At which thickness of a film with (10-10) faces does the band gap of CdSe (wurtzite) reach 1.356 eV within 0.030 eV? Determined by calculations with PBE in Quantum ESPRESSO. The structures used had been relaxed with PBEsol. The available settings are limited to 3.7, 7.5, 11.2 and 14.9 Å.

Starting at 11.2 Å, the result is 1.174 eV.
The value is too low, and the direction is not yet known. A second run at 14.9 Å gives 1.052 eV.
Wrong way. Run at 7.5 Å on the opposite side gives 1.344 eV.
The search is complete after three runs, as this result lies within tolerance.